The goal here is to find, among 8 crystals of space group I4/mmm that contain nickel, a crystal with a maximum atomic spin moment of 3.118 μB, within 0.090 μB. Each candidate is calculated separately with LDA in VASP. For the structure relaxation, PBEsol was used, which is not the method behind the values shown here. The table below collects the density of states near the Fermi level of the candidates, taken from earlier calculations.

```
candidate  DOS within 0.2 eV of the Fermi level (states/eV per atom)
Ni2Cu                                                            1.9
MnGaNi2                                                          0.6
AlNi7                                                            1.4
CoNi8                                                            1.5
FeNi3                                                            1.0
CoNi3                                                            1.3
FeNi2                                                            1.0
Co2NiMo2                                                         1.2
```

We can narrow the search with a trend seen in earlier results for crystals of space group I4/mmm that contain nickel: those with a higher density of states near the Fermi level mostly have a smaller maximum atomic spin moment.

The first candidate is FeNi3, with a maximum atomic spin moment of 2.637 μB. That is too low. Moving to a lower density of states near the Fermi level, we take MnGaNi2, whose density of states near the Fermi level is 0.6 states/eV per atom. Its result is 3.064 μB. With a result this close to 3.118 μB, this crystal is the answer, found after two runs.